For WMo (Amm2), the mean nearest-neighbour distance depends on the strain along [010] under uniaxial stress. The aim is a mean nearest-neighbour distance of 2.7410 Å, within 0.0007 Å. We calculate it with PET-OMat-S in UPET. Calculations are available only at the following settings: -1.5, -0.75, 0, +0.75 and +1.5 %.

A first calculation at 0 % yields 2.7450 Å.

So far the result is too high. It is known that stretching a crystal usually moves its atoms apart. The search therefore moves to -0.75 %. The value there is 2.7415 Å.

This lies within the tolerance of the target, so the search ends.